We ask at which biaxial strain in the (001) plane the density of TiO (C2/m) reaches 5.010 g/cm³, within 0.009 g/cm³, and answer with PBE calculations in Quantum ESPRESSO. Here the calculation accepts only a few settings, namely -3, -2, -1 and 0 %.

The first run, at 0 %, gives 4.885 g/cm³. The last value is too low, and stretching a crystal usually lowers its density. So we step to -1 %, where the calculation returns 4.947 g/cm³.

If we draw a straight line through the last two results, it hits the target near -2.0 %. At -2 %, the nearest setting, we obtain 5.009 g/cm³. This result meets the target within the tolerance, and the search ends.